The task is to find, among 10 crystals of space group Cmcm, a crystal whose band gap is 1.37 eV to within 0.10 eV. Each candidate is calculated in turn with PBEsol, using SIESTA 5.4.2. For every candidate the formation energy is known from earlier calculations, and the table below summarises these values.

| candidate | formation energy (eV/atom) |
|---|---|
| MgTi2O5 | -3.17 |
| SrLi2Nb2O7 | -2.93 |
| Ta2WC3 | -0.43 |
| Sc2SnO5 | -3.02 |
| CaAgPO4 | -2.23 |
| AlIn | 0.21 |
| SrAgPO4 | -2.20 |
| ZnGe2O5 | -1.56 |
| MgAgPO4 | -2.02 |
| ZrV2C | -0.38 |

Earlier results for crystals of space group Cmcm show that those with a higher formation energy mostly have a smaller band gap, and we use this to guide the choice of candidates.

We start with Sc2SnO5, whose band gap comes out as 3.21 eV.

Since we are above the target, the next candidate should have a higher formation energy. We choose ZnGe2O5, whose formation energy is -1.56 eV/atom, and get 1.40 eV.

This crystal is therefore the one we were looking for, and the search ends here.